Which pressure brings the lattice parameter c of Mg2ZnCdO4 (P4/mmm) to 4.3505 Å, within 0.0050 Å? Calculations with PBEsol in VASP can answer this. Runs are possible at 0, 3, 6 and 12 GPa and at no other settings.

At 0 GPa, the calculation gives 4.4018 Å. Because pressure usually shortens the lattice parameters, and the current value is too high, the appropriate next step is 6 GPa. The run there gives 4.3512 Å. This lies within the tolerance, so the search ends here.